Question: at which biaxial strain in the (001) plane does the in-plane stress of Si2GeSnO8 (Pm) reach -6.506 GPa, within 0.700 GPa? Answered by calculations with rigid-ion Morse in LAMMPS 22 Jul 2025. Only the following settings are open for runs: -1.5, -0.75, +0.75 and +1.5 %.

Run 1, at +1.5 %, gives 6.326 GPa.

With the value too high, -0.75 % is taken next, since more stretching needs more tensile stress. Obtained: -3.395 GPa.

A linear estimate gives about -1.47 %. Run at -1.5 %, nearest possible: -6.994 GPa.

That meets the target -6.506 GPa within tolerance. Search stopped after three runs.